The volume per atom of HfTiV4H8 (I-4) depends on the pressure. We seek the setting that gives 7.026 Å³, within 0.030 Å³, using calculations with PET-OMAD-S in UPET 0.3.1. Runs may be carried out at 0, 4, 8 and 16 GPa, and at no other settings.

The first run, at 4 GPa, gives 7.434 Å³.

Because pressure lowers the volume per atom, a result that is too high tells us on which side of the current setting to look. The next run uses 8 GPa and yields 7.290 Å³.

Drawing a straight line through the two most recent points, we expect the target at roughly 15.3 GPa. The closest setting we can use is 16 GPa. It gives 7.027 Å³.

The result therefore meets the target within the tolerance. In total, three runs were needed.

The following table gathers the runs just described, arranged in the order in which they were performed.

| pressure (GPa) | volume per atom (Å³) |
|---|---|
| 4 | 7.434 |
| 8 | 7.290 |
| 16 | 7.027 |